# A search among crystals that contain lithium for a given density: progress report

Among 10 crystals that contain lithium, we want one with a density of 2.16 g/cm³, accepting a deviation of up to 0.20 g/cm³. The candidates are run one by one with PBEsol in VASP. The candidates and their known mean atomic mass are listed in the table.

```
candidate     structure  mean atomic mass (u)
LiTi2S4          spinel                 32.99
LiO               P-62m                 11.47
KLiNbCl6          F-43m                 39.07
LiMgP              Pnma                 20.74
Li2FeSiO4         I-42m                 20.23
LiAlCu2         Heusler                 40.25
LiFePt2          P4/mmm                113.24
NaLiO      half-Heusler                 15.31
LiNbF3             R-3c                 31.37
Li2Ta4O11          R-3c                 53.75
```

For crystals that contain lithium, previous results suggest that the mean atomic mass and the density tend to rise together: a higher mean atomic mass mostly means a higher density. The search makes use of this.

We started with LiTi2S4, which gives 3.05 g/cm³. The result is above the target, which points to a crystal with a lower mean atomic mass. Next is LiNbF3 (31.37 u), giving 4.65 g/cm³. The result for LiNbF3 moved away from the target, against the rule of thumb, so the mean atomic mass is not all that counts. Since the value is too high, we picked NaLiO, which has a lower mean atomic mass of 15.31 u. The result is 2.23 g/cm³. This crystal is the one we were looking for, so the search stops here.